**A crystal with a chosen maximum gap near the Fermi level among point defects in crystals that contain gallium**

The question is which of 11 point defects in crystals that contain gallium reaches a maximum gap near the Fermi level of 0.27 eV, within 0.05 eV. Each candidate is calculated in turn, with PBE in Quantum ESPRESSO 7.5. The candidates and their distance to the site's neighbours, as known from earlier calculations, are as follows.

```
candidate   crystal structure                      defect  mean distance to neighbours (Å)
Al4GaP5                   R3m  In-doped, cell of 30 atoms                            2.536
AlGaIn2N4                 I-4  Pb-doped, cell of 32 atoms                            2.285
GaAl3N4                Pmc2_1  In-doped, cell of 32 atoms                            2.115
YGa6InN8                P-42m  Zn-doped, cell of 32 atoms                            2.072
AlGa4InN6                P3m1   C-doped, cell of 48 atoms                            1.981
GaCuO2               P6_3/mmc  Mn-doped, cell of 32 atoms                            1.903
Ga2InN3                  P3m1  Al-doped, cell of 36 atoms                            1.898
Ga5InN6                  P3m1                    6.67% Si                            1.806
Sc3GaN4                  Pmm2  Cd-doped, cell of 32 atoms                            2.333
AlGa3In4N8                 Pm  Sn-doped, cell of 32 atoms                            2.116
GaN                  wurtzite   S-doped, cell of 36 atoms                            2.302
```

Guide for the search: in earlier results for point defects in crystals that contain gallium, the maximum gap near the Fermi level is mostly larger where the distance to the site's neighbours is larger.

The first candidate, Pb-doped AlGaIn2N4, gives 0.53 eV. Too high. So the next candidate has a smaller distance to the site's neighbours. This is Sn-doped AlGa3In4N8, at 2.116 Å. Result: 0.33 eV. A straight line through the last two results puts the target at a distance to the site's neighbours of about 2.065 Å. Of the candidates left, Zn-doped YGa6InN8 comes nearest with 2.072 Å, and it gives 1.04 eV. The result for Zn-doped YGa6InN8 moved away from the target. This goes against the rule of thumb. So the distance to the site's neighbours is not all that counts. The search goes on. The next candidate, Al-doped Ga2InN3, has a smaller distance to the site's neighbours of 1.898 Å, since the last result was too high. It gives 0.64 eV. The last result is too high, so the search moves to a smaller distance to the site's neighbours. Ga5InN6 with 6.67% Si (1.806 Å) gives 0.27 eV. The result is within the tolerance. This crystal is the answer. The search took five runs.